### A computational search of crystals of space group P3m1 for a specified maximum zone-centre phonon frequency without LO shift

We search 13 crystals of space group P3m1 for one with a maximum zone-centre phonon frequency without LO shift of 787.7 cm⁻¹ to within 20.0 cm⁻¹, computing each candidate in turn with MACE-MPA-0 in MACE. Known values of mean atomic mass for the candidates are as follows.

<table>
<tr><th>candidate</th><th>mean atomic mass (u)</th></tr>
<tr><td>Pt3Ir5Si4</td><td>138.2</td></tr>
<tr><td>Fe2CoNi</td><td>57.3</td></tr>
<tr><td>Al5Ga5P2C6</td><td>34.3</td></tr>
<tr><td>ZnCoTe2</td><td>94.9</td></tr>
<tr><td>NbMoSi</td><td>72.3</td></tr>
<tr><td>MgZn2CdTe4</td><td>97.2</td></tr>
<tr><td>NiCuRu2</td><td>81.1</td></tr>
<tr><td>Ge7Sn2Pb3</td><td>114.0</td></tr>
<tr><td>Zn3HgO4</td><td>57.6</td></tr>
<tr><td>MoSi3C4</td><td>28.5</td></tr>
<tr><td>Al5Ga2BN8</td><td>24.8</td></tr>
<tr><td>CdPbSe2</td><td>119.4</td></tr>
<tr><td>Zr3Nb3C4</td><td>60.0</td></tr>
</table>

Earlier results for crystals of space group P3m1 show that a higher mean atomic mass mostly goes with a lower maximum zone-centre phonon frequency without LO shift, which guides the choice of candidates.

First, NbMoSi is calculated, yielding 344.4 cm⁻¹. Since the value lies below the target, we choose Al5Ga2BN8, a crystal with a lower mean atomic mass (24.8 u). It returns 1077.3 cm⁻¹. From a straight line through the latest two points, the target corresponds to a mean atomic mass of about 43.6 u. We calculate Al5Ga5P2C6 (34.3 u), the closest match, and obtain 708.4 cm⁻¹. A linear estimate from the last two results places the target near a mean atomic mass of 32.3 u. The closest remaining candidate, MoSi3C4 at 28.5 u, yields 798.7 cm⁻¹. The search concludes with this crystal, which matches the target.